The question is which biaxial strain in the (0001) plane brings the volume per atom of HgS (P6_3mc) to 25.23 Å³, within 0.03 Å³. It is answered with PBEsol+D3(BJ) in Quantum ESPRESSO 7.5. The data set covers 0, +0.75, +1.5 and +2.25 % and no other settings.

First run: at +0.75 %, 24.90 Å³. So far the result is too low. We know that stretching a crystal usually gives it more volume. This points to +1.5 %, which gives 25.08 Å³. By a straight line through the last two points, the target lies at about +2.13 %. Nearest setting: +2.25 %. Result: 25.25 Å³. The result is within the tolerance, so no further run is needed.